# Dependence of the density of MgZn2HgS4 (P3m1) on biaxial strain in the (0001) plane

At what biaxial strain in the (0001) plane does the density of MgZn2HgS4 (P3m1) come to 4.535 g/cm³, within 0.010 g/cm³? Calculations with PBE in VASP answer this. Values exist only at -2.4, -1.2, 0, +1.2 and +2.4 %, with no intermediate settings.

Initially, at 0 %, the value is 4.462 g/cm³. The result is too low, and because stretching a crystal usually lowers its density, the correction points toward −2.4 %. The run there gives 4.605 g/cm³. By a straight line through the two latest runs, the target lies at about −1.2 %, so −1.2 % is next, giving 4.532 g/cm³. The target is reached at −1.2 %, with 4.532 g/cm³, after three runs.